# Films with (110) faces that contain nitrogen: screening by density of states near the Fermi level

The question here is which of the 12 films with (110) faces that contain nitrogen comes to a density of states near the Fermi level of 0.634 states/eV per atom, to within 0.020 states/eV per atom. Calculations are done one candidate at a time, with PBE in the unnamed code. Values of mean nearest-neighbour distance from earlier calculations are listed for every candidate below.

| candidate | crystal structure | film | mean nearest-neighbour distance (Å) |
|---|---|---|---|
| TiN(110) | rock salt | 9.0 Å | 2.048 |
| TiNb4N5(110) | I4/mmm | 6.6 Å | 2.109 |
| ZrTi3VN5(110) | I4mm | 4.3 Å | 2.065 |
| Sc2CN(110) | P4/mmm | 6.9 Å | 2.248 |
| Ti2CN(110) | P4/mmm | 10.7 Å | 2.079 |
| NbN(110) | zinc blende | 8.4 Å | 1.982 |
| Hf3TiC2N2(110) | P4mm | 4.5 Å | 2.154 |
| Hf3CN2(110) | I4/mmm | 11.4 Å | 2.225 |
| Hf2TiCN2(110) | I4/mmm | 8.9 Å | 2.143 |
| Ta3Mo3N4(110) | P4mm | 6.5 Å | 2.093 |
| ZrHfCrN3(110) | I4mm | 6.7 Å | 2.134 |
| WMoN(110) | Imma | 6.0 Å | 2.011 |

The choice was guided by earlier results for films with (110) faces that contain nitrogen: where the mean nearest-neighbour distance is larger, the density of states near the Fermi level is mostly lower.

1. A first calculation for Ta3Mo3N4(110) returns 0.592 states/eV per atom.
2. To bring the value up, a candidate with a smaller mean nearest-neighbour distance is needed. Ti2CN(110), whose mean nearest-neighbour distance is 2.079 Å, gives 0.330 states/eV per atom.
3. Against expectation, Ti2CN(110) took the result away from the target. Clearly more than mean nearest-neighbour distance is involved. The search proceeds with the remaining candidates. As the result falls short of the target, the next candidate has a smaller mean nearest-neighbour distance. NbN(110) (1.982 Å) yields 0.625 states/eV per atom.

That matches 0.634 states/eV per atom closely enough, so the search stops after three runs.